GPAW 26.7.0 calculations with PBEsol guide the search. The target is an in-plane stress of -15.090 GPa for BaSrHf2O6 (Fm-3m), within 1.000 GPa. We vary the biaxial strain in the (001) plane. Only a fixed set of settings is available: -3, -1.5, +1.5 and +3 %.

We start at +3 %. The result is 10.299 GPa. Here more stretching needs more tensile stress. Our result is too high, so +1.5 % is the sensible next step. It yields 5.603 GPa.

The last step goes the right way but not far enough. We move on to -3 %. It gives -14.553 GPa. That is close enough to -15.090 GPa, and we stop here after three runs.